**Search over biaxial strain in the (001) plane for a specified strain normal to the plane of Si3Ge4Sn (P-43m)**

Using PBE in CP2K, runs on Si3Ge4Sn (P-43m) are made at several values of biaxial strain in the (001) plane until the strain normal to the plane comes to -0.7 %, within 0.1 %. Calculations could be carried out only at the following settings: -2, -1, +1 and +2 %.

The initial run at -2 % returned 1.4 %. It is known that a crystal that is stretched in a plane usually gets thinner across it. As the present value is too high, the search moved to -1 %, which gave 0.7 %. A linear estimate from the last two results places the target near +1.0 %. The run at +1 %, the closest setting available, gave -0.7 %. The result agrees with the target of -0.7 % within the tolerance, so no further runs are needed. The search took three runs.

All runs mentioned so far are summarised below, in the order they were made.

| strain (%) | normal strain (%) |
|---|---|
| -2 | 1.4 |
| -1 | 0.7 |
| 1 | -0.7 |